For Cd3Br4F2 (I4/mmm), the share of Cd replaced by Zn yielding a lattice parameter a of 7.5472 Å to within 0.0200 Å is sought. PET-MAD-S 1.6 calculations with UPET are used for this purpose. The accessible settings were limited to 0, 33.3, 66.7 and 100 %, and no intermediate values were considered.

The first run, at 66.7 %, gives 7.5925 Å. This exceeds the target, and with only one run available the direction of change is unknown. A run at 33.3 % gives 7.9610 Å. Since the previous step increased the deviation, a run on the opposite side, at 100 %, is performed and gives 7.5418 Å. The target of 7.5472 Å is thus met within the tolerance, and no further runs were required. If the runs are interpolated, exactly 7.5472 Å is reached at about 96.5 %.